I wanted to find the biaxial strain in the (0001) plane at which SiGe3 (P3m1) had a volume per atom of 20.6 Å³, to within 0.1 Å³, and ran LDA calculations in CP2K to find it. Only the settings -1.5, 0, +1.5 and +3 % were available for runs, so I could not check anything in between.

My first run was at +1.5 %. It gave 21.7 Å³.

The result so far was too high, and stretching a crystal usually gives it more volume. That pointed to -1.5 % as the next setting, which gave 20.6 Å³. That matched the target of 20.6 Å³ within the tolerance, so I stopped.